Using optB88-vdW in CP2K, we look for the strain along [110] under uniaxial stress that brings the minimum direct gap of PbTiO3 (P4mm) to 2.320 eV, within 0.030 eV. Before any of this, the structures had been relaxed with a different method, PBEsol. We're limited here, because the only settings available for a run are -1.6, -0.8, 0, +0.8 and +1.6 %.

The first run is at 0 %, and it comes out at 2.175 eV.

That is too low, and from a single run we can't tell which way to move, so the second run goes at −0.8 %. It gives 2.333 eV.

This lands close enough to 2.320 eV, so we are done after two runs.